## Searching crystals of space group Pmmm for a given formation energy

Target: a formation energy of -0.99 eV/atom, within 0.07 eV/atom. Candidates: 11 crystals of space group Pmmm. Each is calculated in turn with PBE+U in VASP.

Below is the volume per atom for each candidate, as found in earlier calculations.

```
candidate    volume per atom (Å³)
Ba3SrV4O12                  12.50
Ca2LuNi3O7                  12.20
Gd3Pd4As2P2                 19.25
Ba2LaMn3O7                  15.27
Ca2LaMn3O7                  13.86
Sr2LuMn3O7                  13.61
Gd3Pd4As4                   20.13
Sr2LaMn3O7                  14.50
Eu3Pd4As4                   21.79
Sr2GdMn3O7                  14.02
Sr3Mn4CdO8                  14.29
```

Earlier results for crystals of space group Pmmm show that those with a larger volume per atom mostly have a higher formation energy. This guides the choice of candidate.

First: Ca2LuNi3O7. Result: -2.21 eV/atom. That is too low, so the next candidate has a larger volume per atom: Gd3Pd4As2P2, at 19.25 Å³. It gives -1.03 eV/atom. This is the crystal that was looked for, so the search ends.